At which strain along [0001] under uniaxial stress does the mean nearest-neighbour distance of SiGe3 (P-6m2) reach 2.423 Å, within 0.003 Å? I answered this with r2SCAN calculations in VASP. Runs are possible at -3, -1.5, 0, +1.5 and +3 % and at no other settings.

First run: 0 %, result 2.409 Å.

The result so far is too low. Since stretching a crystal usually moves its atoms apart, I moved to +1.5 %, which gives 2.423 Å.

This lies within the tolerance, which ends the search after two runs.